# Which of the crystals of three elements has the wanted effective electron mass

Question: which of 11 crystals of three elements has an effective electron mass of 1.1 mₑ, within 0.1 mₑ? The effective electron mass is calculated with TPSS in VASP 6.6.1, one candidate at a time.

Earlier calculations give the minimum direct gap of each candidate:

| candidate | structure | minimum direct gap (eV) |
|---|---|---|
| CaZn3O4 | I-42m | 1.5 |
| MgTiO3 | R3c | 3.6 |
| Ga3InP4 | P3m1 | 0.9 |
| CuBiF4 | R-3m | 0.8 |
| WMoO6 | P4/n | 0.5 |
| Al3InO6 | C2/m | 3.4 |
| In6WO12 | R-3 | 2.1 |
| NaGeI3 | cubic perovskite | 0.5 |
| CaSiAs2 | I-42d | 1.4 |
| SrZrO3 | cubic perovskite | 3.8 |
| Mg4Ta2O9 | P-3c1 | 4.3 |

For crystals of three elements, a larger minimum direct gap has mostly gone with a larger effective electron mass in earlier results, and the choice follows this. First candidate: In6WO12, with 0.2 mₑ. The value falls short of the target, so the choice moves to a larger minimum direct gap. Mg4Ta2O9 (4.3 eV) gives 1.1 mₑ. This is the crystal sought, and the search stops here after two runs.